**Finding the strain along [110] under uniaxial stress that gives HfO2 (P4_2/nmc) a chosen volume per atom**

Which strain along [110] under uniaxial stress gives HfO2 (P4_2/nmc) a volume per atom of 11.187 Å³, within 0.010 Å³? Calculations with PET-OMat-S, carried out in UPET, settle this. The accessible settings are limited to -1, 0, +1 and +2 %.

A first run at 0 % gives 11.249 Å³.

Because stretching a crystal usually gives it more volume, the search can respond to a value that is too high in a definite way. It continues with −1 %. That run gives 11.184 Å³. The target of 11.187 Å³ is thus met within the tolerance. The search ends after two runs.